Dependence of the band gap of AlGaIn2O6 (R3) on share of In replaced by Sc

At which share of In replaced by Sc does the band gap of AlGaIn2O6 (R3) come to 4.5 eV, within 0.1 eV? We answer this with PBE calculations in VASP. Calculations are available only at 0, 25, 50, 75 and 100 %.

At 25 %, the first calculation yields 2.5 eV.

A single run leaves the direction open, and the value is below the target. We therefore calculate at 75 % as well and obtain 3.7 eV.

Since the last step approached the target without reaching it, we go further, to 100 %, and obtain 4.5 eV.

The target of 4.5 eV is thus met within the tolerance, and the search stops here.